# Selection of a crystal by transverse speed of sound from crystals that contain lithium

Which of 9 crystals that contain lithium has a transverse speed of sound of 2.9 km/s, within 0.1 km/s? We calculated the transverse speed of sound with PET-MAD-S 1.6 in UPET 0.3.1, one candidate at a time.

For all candidates, the mean atomic mass is known in advance, as listed below.

```
candidate	structure	mean atomic mass (u)
Li5AgCl6	P-3m1	30
Li2HgSiTeSe3	Cm	76
LiBF4	P-43m	16
Li2MoGeSe6	R-3	66
LiF	rock salt	13
Li2Ag3Au3	P-6m2	116
LiScSn	half-Heusler	57
CaLi	CsCl type	24
LiIn2Ru	Heusler	84
```

Earlier results for crystals that contain lithium show that those with a higher mean atomic mass mostly have a lower transverse speed of sound. This trend was used to guide the choice among the candidates. The search started with LiScSn, whose transverse speed of sound comes out as 2.5 km/s. To raise the result, we selected a crystal with a lower mean atomic mass: Li5AgCl6, at 30 u. Its calculation yields 2.7 km/s. As the result falls short of the target, we turned to a crystal with a lower mean atomic mass, namely CaLi (24 u), which yields 2.9 km/s. This agrees with the target of 2.9 km/s within the tolerance, so this crystal is the one sought, identified after three runs.